**Picking one of the crystals of space group Amm2 by its effective hole mass**

Among 10 crystals of space group Amm2, we look for an effective hole mass of 1.0 mₑ. Anything within 0.1 mₑ will do. The effective hole mass comes from PBEsol calculations in VASP 6.6.1, done for one candidate after another.

We already know the band gap of every candidate from earlier calculations. Here they are.

| candidate | band gap (eV) |
|---|---|
| NbGaPb2O6 | 2.0 |
| Ba2BiSbCl2O4 | 3.0 |
| Y5GaN6 | 0.8 |
| Mg3CdH5F3 | 2.6 |
| Al3InO4 | 2.1 |
| Li4TaAlO6 | 3.1 |
| NaLi2O3 | 1.9 |
| ZrHf3S8 | 0.6 |
| CsRbAg4I6 | 2.2 |
| HfTiSn2O6 | 1.9 |

Among crystals of space group Amm2, a larger band gap mostly goes with a larger effective hole mass. This guides our choice. First up: HfTiSn2O6. We get an effective hole mass of 0.5 mₑ. With the result below the target, the search moved to CsRbAg4I6, whose band gap is larger at 2.2 eV, and obtained 0.7 mₑ. Draw a straight line through the last two results. It puts the target at a band gap of about 2.7 eV. Of the candidates left, Mg3CdH5F3 comes nearest, at 2.6 eV. It gives 1.0 mₑ. This crystal meets the target, 1.0 mₑ, and we stop after three runs.